### Selecting from chlorine-doped crystals that contain sulfur by change in volume per atom

We search 12 chlorine-doped crystals that contain sulfur for one with a change in volume per atom of -0.353 % to within 0.050 %. Candidates are calculated one after another using rVV10 in the unnamed plane-wave code. The distance to the site's neighbours of each candidate is known from earlier calculations and is listed in the following table.

\begin{tabular}{lrrr}
\hline
candidate & crystal structure & defect & mean distance to neighbours (Å) \\
\hline
Pt2Sn3S10 & C2/m & Cl-doped, cell of 45 atoms & 2.801 \\
MoSeS & P-6m2 & Cl-doped, cell of 24 atoms & 2.526 \\
WMoSe2S2 & Pm & Cl-doped, cell of 24 atoms & 2.570 \\
NbSn2Se3S3 & P3m1 & Cl-doped, cell of 36 atoms & 2.807 \\
W2Se3S & P3m1 & Cl-doped, cell of 24 atoms & 2.575 \\
TaS2 & P6\_3/mmc & Cl-doped, cell of 24 atoms & 2.625 \\
Zr2Hf3Se7S3 & P3m1 & Cl-doped, cell of 45 atoms & 2.755 \\
W3MoS8 & P-6m2 & Cl-doped, cell of 36 atoms & 2.562 \\
PdS2 & Pbca & Cl-doped, cell of 24 atoms & 2.587 \\
Sn2SeS & Pmn2\_1 & Cl-doped, cell of 32 atoms & 2.961 \\
NbS2 & P6\_3/mmc & Cl-doped, cell of 24 atoms & 2.620 \\
Mo2SBr2 & Cmcm & Cl-doped, cell of 30 atoms & 2.566 \\
\hline
\end{tabular}

Among chlorine-doped crystals that contain sulfur, a larger distance to the site's neighbours has mostly gone together with a larger change in volume per atom in earlier results, and the choice of candidates is guided by this. We start with Cl-doped NbS2, which gives 0.630 %. With the result above the target, we continue with Cl-doped MoSeS, whose distance to the site's neighbours is smaller at 2.526 Å. It gives -1.180 %. The last two results define a straight line that reaches the target at a distance to the site's neighbours of about 2.569 Å. The nearest candidate still available is Cl-doped WMoSe2S2, with 2.570 Å, and its result is -0.257 %. A straight line through the last two results puts the target at a distance to the site's neighbours of about 2.565 Å. Of the crystals left, Cl-doped Mo2SBr2 comes nearest, with 2.566 Å, and gives -0.597 %. For the wanted crystal, the guiding rule and the computed results point to a distance to the site's neighbours in the range from 2.566 Å to 2.570 Å. None of the candidates not yet tried lies within that range, and so the search stops after the four runs. The nearest value we obtained was -0.257 %, for Cl-doped WMoSe2S2.